### Finding the pressure that gives Rb2S (antifluorite) a chosen volume per atom

We want to find the pressure at which Rb2S (antifluorite) has a volume per atom of 37.054 Å³, give or take 0.400 Å³. To get there we run PBE calculations in VASP. Keep in mind that runs are possible only at 0, 1.5, 3 and 6 GPa, and at no other setting.

We begin at 0 GPa, which gives 40.083 Å³. Here the physics tells us where to go: pressure lowers the volume per atom. Our value is too high, so we step to 3 GPa and get 34.853 Å³. From the last two runs, a linear estimate says about 1.7 GPa. We go to 1.5 GPa, as close as we can get, and the result is 37.008 Å³. This is close enough to 37.054 Å³, and we can stop after three runs.